For MgCdS2 (R-3m), the volume per atom should come to 19.290 Å³, within 0.010 Å³. Calculations with PBE in VASP 6.6.1 determine the strain along [11-20] under uniaxial stress needed. Calculations are available only at the following settings: -2.4, -1.6, -0.8 and 0 %.

At 0 %, the result is 19.365 Å³. So far the result is too high. It is known that stretching a crystal usually gives it more volume. The search therefore continues with -0.8 % and obtains 19.291 Å³. That falls within the tolerance, which ends the search. It took two runs in total.